A series of PET-MAD-S 1.6 calculations with UPET was used to identify the biaxial strain in the (010) plane at which the in-plane stress of V3B4 (Immm) comes to 6.45 GPa, within 1.00 GPa. Calculations are available only at the following settings: -2, -1, +1 and +2 %.

The first setting, −1 %, gives a value of −6.52 GPa. It is known that more stretching needs more tensile stress. As the value so far was too low, the search moved to +1 %, where the result was 6.03 GPa. This agrees with the target of 6.45 GPa within the tolerance, and the search ends after two runs.